The question is at which share of Sc replaced by Y the volume per atom of Sc2AlN3 (Immm) reaches 12.9 Å³, within 0.1 Å³. Calculations with PET-OMat-S in UPET answer it. Runs are available only at 0, 25, 50, 75 and 100 %.

Starting at 50 %, the calculation gives 11.8 Å³. This is too low. One run does not show which way to go, so a second run is made at 75 %. It gives 12.3 Å³. The last change helped, but not enough. The next setting is 100 %. There the value is 12.9 Å³. The target of 12.9 Å³ is reached within the tolerance. The search ends here after three runs.

The table below lists all runs described above, in the order in which they were made.

```
share replaced (%)  volume per atom (Å³)
50                                  11.8
75                                  12.3
100                                 12.9
```